Aim of this experiment: find the share of Ru replaced by V that brings the density of IrRu3O8 (P2/m) to 7.4 g/cm³ (tolerance 0.1 g/cm³). Method: LDA, as implemented in the unnamed plane-wave code. Each run must use one of the settings 0, 33.3, 66.7 and 100 %. Other settings are not available.

We begin with 33.3 %, which yields 8.0 g/cm³. This is too high, and one point alone does not tell us which way to move. The second run, at 0 %, gives 8.5 g/cm³.

Drawing a straight line through the last two results, we expect the target near 73 %. The closest setting we can use is 66.7 %. It gives 7.4 g/cm³. This lies within the tolerance around the target of 7.4 g/cm³, so the search ends after three runs.